**Search among films with (010) faces for a target ionisation energy**

Which of 12 films with (010) faces has an ionisation energy of 5.09 eV, within 0.10 eV? Candidates are calculated one at a time with r2SCAN+D3(BJ) in VASP 6.6.1. Structure relaxation had been done separately with PBEsol.

For each candidate, the band gap has been calculated before. These values are summarised in the table that follows.

<table>
<tr><th>candidate</th><th>crystal structure</th><th>film</th><th>band gap (eV)</th></tr>
<tr><td>SrCl2(010)</td><td>Pnnm</td><td>6.6 Å</td><td>5.89</td></tr>
<tr><td>Hg2TeSe(010)</td><td>Pmc2_1</td><td>7.7 Å</td><td>0.64</td></tr>
<tr><td>In3SbP2(010)</td><td>Imm2</td><td>12.9 Å</td><td>0.81</td></tr>
<tr><td>GaInAs2(010)</td><td>Cm</td><td>10.4 Å</td><td>1.07</td></tr>
<tr><td>Al2InAsP2(010)</td><td>Imm2</td><td>12.0 Å</td><td>1.07</td></tr>
<tr><td>Al2BAs3(010)</td><td>–</td><td>11 Å, As at the surface</td><td>0.80</td></tr>
<tr><td>SnSiO4(010)</td><td>Cmmm</td><td>12.9 Å</td><td>2.03</td></tr>
<tr><td>Si2GeN4(010)</td><td>P2_1/m</td><td>7.4 Å</td><td>1.31</td></tr>
<tr><td>Ga3AsPN(010)</td><td>Cm</td><td>7.3 Å</td><td>1.89</td></tr>
<tr><td>Sb4Te3Se3(010)</td><td>C2/m</td><td>8.3 Å</td><td>0.83</td></tr>
<tr><td>Al2BAs2P(010)</td><td>–</td><td>11 Å, P at the surface</td><td>0.93</td></tr>
<tr><td>Al6As5P(010)</td><td>Cm</td><td>18.0 Å</td><td>1.28</td></tr>
</table>

The choice of candidates is guided by earlier results for films with (010) faces. In these, the ionisation energy is mostly higher when the band gap is larger. For Al6As5P(010), the first candidate, the ionisation energy is 5.69 eV. This result is too high, so the next candidate should have a smaller band gap. It is Hg2TeSe(010), with a band gap of 0.64 eV, and gives 5.08 eV. This crystal meets the target within the tolerance. The search is complete.